# Target density of Zn2Cd4Te5Se (Pmm2) and the corresponding biaxial strain in the (010) plane

Calculations with PBEsol in VASP were used to find the biaxial strain in the (010) plane at which Zn2Cd4Te5Se (Pmm2) attains a density of 5.738 g/cm³, within 0.008 g/cm³. Results can be obtained at 0, +0.8, +1.6 and +2.4 %, and at no other settings.

At 0 %, the first calculation yielded 5.786 g/cm³. The result up to this point was too high. This, together with the fact that stretching a crystal usually lowers its density, led to +1.6 % being calculated next, and 5.681 g/cm³ was obtained. A linear estimate from the last two runs places the target near +0.73 %. The run was made at +0.8 %, the closest setting available, and gave 5.734 g/cm³. With this, the target was reached to within the tolerance after three runs in total.